# Screening crystals of space group Immm for a set volume per atom

Among 10 crystals of space group Immm, we search for one with a volume per atom of 10.90 Å³, within 0.30 Å³, calculating each candidate in turn with SevenNet-l3i5+D3(BJ) in SevenNet.

The following table gives the known mean atomic mass of each candidate.

| candidate | mean atomic mass (u) |
|---|---|
| NaLi5CdBr8 | 54 |
| ZrHf2O6 | 60 |
| ZrSiGe2O8 | 33 |
| SiGe2SnO8 | 35 |
| BaSr3O8 | 44 |
| Mg4HgO5 | 38 |
| Mg4CdO5 | 29 |
| Ba3SrO8 | 52 |
| Li9Bi2Sb | 50 |
| Mg4ZnO5 | 24 |

Earlier data on crystals of space group Immm suggest that the mean atomic mass and the volume per atom rise together: a higher mean atomic mass mostly comes with a larger volume per atom. The choice of candidates follows this.

1. First up is Mg4CdO5, yielding 10.24 Å³.
2. That is too low, so we pick a crystal with a higher mean atomic mass: ZrSiGe2O8, with 33 u. It gives 10.04 Å³.
3. Here the rule of thumb fails: ZrSiGe2O8 lands further from the target, and the mean atomic mass proves only a rough guide. The search continues. Since the value lies below the target, we choose SiGe2SnO8 for its higher mean atomic mass, 35 u. Its result is 9.82 Å³.
4. The result for SiGe2SnO8 moves away from the target, against the rule of thumb, so the mean atomic mass is not all that counts. The search continues. Since the value lies below the target, we choose Mg4HgO5 for its higher mean atomic mass, 38 u. Its result is 10.64 Å³.

With that, the search finds its crystal and ends.